At what thickness of a film with (001) faces does the mean nearest-neighbour distance of TiSi2 (Fddd) come to 2.4549 Å, within 0.0020 Å? To find out, calculations were run with PET-MAD-S 1.6 in UPET 0.3.1. Calculations are available only at the settings 4.3, 8.5, 12.8 and 17 Å.

The initial run is made at 17 Å and gives 2.5045 Å. First run: extreme setting, value too high. Only the settings on one side remain, so 8.5 Å comes next. Result: 2.4931 Å. The last step went in the right direction but not far enough, so the next run is made further on, at 4.3 Å. It gives 2.4552 Å. Since this value is within the tolerance of the target value, no further runs are needed.